The task is to find, among 10 crystals that contain chlorine, one whose density equals 2.3 g/cm³ within 0.2 g/cm³. Calculations with MACE-MPA-0+D3(BJ) in MACE 0.3.16 are done one candidate at a time.

We already know the mean atomic mass of all candidates. It is listed below.

```
candidate     structure  mean atomic mass (u)
CsAuCl3          I4/mmm                 87.25
CaCl2              Pnnm                 36.99
Cs2BrCl          P4/mmm                 95.29
RbCl           P6_3/mmc                 60.46
LiGaCl4            C2/m                 36.41
MgCdCl4            P2/c                 46.42
RbZnCl3        P6_3/mmc                 51.44
Hf4As2BrClO4         P1                 86.93
MgZnCl4            P2/m                 38.58
Bi4BrCl3O4         Amm2                 90.51
```

Among crystals that contain chlorine, a higher mean atomic mass mostly goes with a higher density. We use this to guide the search.

A first calculation, for CsAuCl3, gives a density of 4.8 g/cm³. This is too high. The next candidate should have a lower mean atomic mass. We take RbCl, with a mean atomic mass of 60.46 u. It gives 2.3 g/cm³. The result matches the target of 2.3 g/cm³. This crystal is the one sought.